Which share of In replaced by Al gives AgInTe2 (I-42d) a lattice parameter b of 9.159 Å? We accept any result within 0.010 Å. To find out, we run PBE calculations in VASP 6.6.1. Keep in mind that only a few settings are available. They are 0, 25, 50, 75 and 100 %.

At 0 %, the first calculation yields 9.295 Å.

The first run sat at one end of the range of settings, and its result came out too high. That leaves settings on one side only. The next run, at 25 %, gives 9.237 Å.

Draw a straight line through the last two runs. It reaches the target at about 59 %. The nearest available setting is 50 %, which gives 9.179 Å.

We are getting closer. To reach the target, we go further, to 100 %. This yields 9.068 Å.

Runs at 50 % and 100 % enclose the target. The next setting, 75 %, sits between them. It yields 9.124 Å.

We are left with two neighbouring settings, 50 % and 75 %. Their results enclose the target, 9.159 Å. Still, neither is close enough. The best we have is 50 %, which gives 9.179 Å. A linear estimate puts the target at about 59 %.